The task is to find the share of Si replaced by Pb at which the formation energy of Si3GeSnC3 (Pmm2) reaches 1.1455 eV/atom, within 0.0400 eV/atom, using PBEsol calculations in VASP. The available settings were limited to 0, 33.3, 66.7 and 100 %.

The first run, at 33.3 %, gives 0.6052 eV/atom.

Since the value is below the target and a single run gives no direction, a second run follows at 0 %, giving 0.2375 eV/atom.

From a linear estimate through the last two runs, the target lies near 82 %, so the next run is at 66.7 %, the closest setting available. It gives 0.8931 eV/atom.

A straight line through the last two runs reaches the target at about 92 %. The nearest available setting is 100 %, which gives 1.1200 eV/atom.

That result lies close enough to 1.1455 eV/atom, so no further run is needed.